The minimum direct gap of 10 crystals of space group Imm2 is to be calculated with PBEsol in FLEUR, one candidate at a time, until one meets 2.014 eV within 0.050 eV. The crystal structures used here had been relaxed beforehand with a different method, PBE.

The following table collects the mean atomic mass, which is known in advance for all candidates.

| candidate | mean atomic mass (u) |
|---|---|
| AlGaInN3 | 42 |
| HfTi2SnO8 | 43 |
| Ge2N2O | 38 |
| Zn4HgTeSe4 | 91 |
| AlIn4P5 | 64 |
| Na2LiAg2F5 | 36 |
| MgPb2SeS2 | 97 |
| Al3AsP2 | 36 |
| AlGaInP3 | 51 |
| ScAlGaN3 | 31 |

Among crystals of space group Imm2, a higher mean atomic mass has mostly gone with a smaller minimum direct gap in earlier results, which helped direct the search.

The search starts with AlIn4P5, for which the minimum direct gap is 0.757 eV. This is too low, so a crystal with a lower mean atomic mass comes next: ScAlGaN3, whose mean atomic mass is 31 u. It gives 1.986 eV. Its value matches the target of 2.014 eV within the tolerance, so this crystal is the one the search was looking for.